The search described below seeks the biaxial strain in the (001) plane at which Li2AgSb (Cmcm) has a density of 4.883 g/cm³, within 0.009 g/cm³, with every run done with PBE in VASP. Runs are available at 0, +0.8, +1.6 and +2.4 % and at no other settings, which means the setting in question can only be one of these.

The search begins at +1.6 %, where the result is 4.764 g/cm³.

It is known that stretching a crystal usually lowers its density. With the current value too low, this pointed the search toward +0.8 %, and the run there gave 4.822 g/cm³.

A linear estimate from the last two results places the target near -0.04 %. The closest setting available is 0 %, where the value is 4.881 g/cm³.

This satisfies the tolerance, and the search is complete.